The surface energy of AlWN2 (P3m1) is to be brought to 1.631 J/m², with a tolerance of 0.010 J/m², by varying the thickness of a film with (11-20) faces. All values are obtained from PBE calculations in SIESTA. Calculations can be carried out at the following settings only: 4.5, 6, 7.5 and 9 Å.

The first run, at 7.5 Å, gives 1.386 J/m².

The value falls short of the target, but one run does not show which way to go. A further run at 4.5 Å is made, and 1.636 J/m² is obtained.

This value is accepted, as it lies within the tolerance of the target.